**Search over pressure for a given lattice parameter a of AlGaB2N4 (R3m)**

This search determines the pressure that gives AlGaB2N4 (R3m) a lattice parameter a of 2.8420 Å within 0.0020 Å. Each run is an r2SCAN calculation in VASP. The available settings are limited to 0, 3, 6 and 9 GPa.

The initial run is at 0 GPa. It gives 2.8673 Å. The next run uses 3 GPa and gives 2.8550 Å. It was chosen because the value so far is too high and pressure usually shortens the lattice parameters. A linear estimate based on the last two runs gives roughly 6.2 GPa. The next run uses 6 GPa, nearest to that, and yields 2.8432 Å. This is within the tolerance, and the search ends here.